### Locating a crystal with a set effective electron mass among crystals that contain gallium

This report covers a search among 10 crystals that contain gallium for an effective electron mass of 0.095 mₑ within 0.010 mₑ. Each candidate is calculated separately with r2SCAN in VASP. Starting point: minimum direct gap per candidate, from earlier calculations.

| candidate | minimum direct gap (eV) |
|---|---|
| AlGa5As6 (Cm) | 1.068 |
| Al3Ga3Sb4As2 (Pmm2) | 0.686 |
| Y2AlGa3N6 (Cm) | 2.189 |
| Sc3ZnGaCdO8 (R3m) | 3.227 |
| Zn6Al3GaO12 (Cm) | 2.073 |
| AlGa3InSbAs4 (Cm) | 0.554 |
| AlGa2As2P (P3m1) | 1.541 |
| AlGaIn2P4 (P-4m2) | 1.752 |
| AlGaInSb3 (Cm) | 0.668 |
| Al3GaS6 (Cm) | 2.197 |

For crystals that contain gallium, earlier results link a larger minimum direct gap to a mostly larger effective electron mass. The next candidate is chosen on that basis. Starting with AlGaIn2P4, the calculated effective electron mass is 0.152 mₑ. Too high. Moving to a smaller minimum direct gap, AlGa2As2P (1.541 eV) is calculated and yields 0.094 mₑ. This is the crystal that was looked for, and the search ends.